**Finding the strain along [001] under uniaxial stress at which Al2Ga2AsP3 (Cm) has the required volume per atom**

Calculations with GFN1-xTB in tblite serve to determine the strain along [001] under uniaxial stress at which Al2Ga2AsP3 (Cm) reaches a volume per atom of 22.13 Å³, within 0.01 Å³. The accessible settings are limited to 0, +0.5, +1 and +1.5 %, and no intermediate values can be run.

The first run, at 0 %, gives 22.02 Å³.

Physically, stretching a crystal usually gives it more volume. The value so far being too low, the next run uses +0.5 % and produces 22.08 Å³.

Next, a linear estimate through the last two runs gives about +0.92 %, so the run is made at +1 %, the nearest available. It gives 22.13 Å³.

Here the result falls within the tolerance, which concludes the search.